Screening crystals with the rutile structure by formation energy

The question is which of 8 crystals with the rutile structure has a formation energy of −2.94 eV/atom, within 0.04 eV/atom. The formation energy is calculated for one candidate at a time with SCAN in VASP 6.6.1.

The mean atomic mass of each candidate is already known and is listed below.

| candidate | mean atomic mass (u) |
|---|---|
| Ti2N | 36.6 |
| SiO2 | 20.0 |
| V2N | 38.6 |
| WO2 | 71.9 |
| IrSe2 | 116.7 |
| IrO2 | 74.7 |
| GeO2 | 34.9 |
| RuO2 | 44.4 |

Among crystals with the rutile structure, the mean atomic mass and the formation energy have mostly risen together in earlier results: where the mean atomic mass is higher, the formation energy is usually higher. The search uses this as a guide. Starting with Ti2N, the formation energy is −1.51 eV/atom. The result is above the target. I turn to a crystal with a lower mean atomic mass, SiO2 (20.0 u), which gives −2.96 eV/atom. With this, the crystal that meets the target of −2.94 eV/atom is found, and the search ends.